For MnCoSb4 (P2/m), the share of Sb replaced by Bi is varied until the net spin moment per atom comes within 0.006 μB of 0.402 μB, with each setting calculated in VASP at the PBE level. Runs are restricted to the settings 0, 25, 50, 75 and 100 %.

The search is started at 25 %, where 0.362 μB is found. This value is below the target. Since the direction of the required change cannot be inferred from a single run, a second run is made at 0 %, which gives 0.345 μB. From a linear estimate based on the last two results, the target is expected near 84 %. The closest setting that can be used is 75 %, where 0.452 μB is obtained. The last two runs are joined by a straight line, which meets the target at roughly 40 %. A run at 50 %, the nearest available setting, yields 0.398 μB. This is within the tolerance around the target of 0.402 μB, and the search is ended after four runs.